Aim: find which of 10 crystals that contain tellurium has an effective electron mass of 0.12 mₑ, within 0.01 mₑ. The effective electron mass is calculated with PBEsol in Quantum ESPRESSO 7.5, one candidate at a time. Table: band gap for each candidate, from earlier calculations.

```
candidate          band gap (eV)
Cd2Pb3Te2S3 (R3m)          0.461
Mg4TeSeS2 (Cm)             1.875
Ca2TeS (P4/mmm)            1.548
ZnCd4Te4Se (R3m)           0.378
Zn2TeSe (Pmn2_1)           0.782
Zn4TeSe2S (Pm)             0.657
CdTe (wurtzite)            0.659
MgZnCd2Te4 (P3m1)          0.960
Ga4TeSeS2 (Pm)             1.146
Sr3PbTe4 (Pm-3m)           1.287
```

Earlier results for crystals that contain tellurium show a trend. Those with a larger band gap mostly have a larger effective electron mass. This guides the choice of candidates. Run 1 is for Ca2TeS. It gives 0.31 mₑ. Above the target. Next candidate: Zn4TeSe2S, with a smaller band gap of 0.657 eV. Result: 0.11 mₑ. It meets the target of 0.12 mₑ within the tolerance. The search stops after two runs.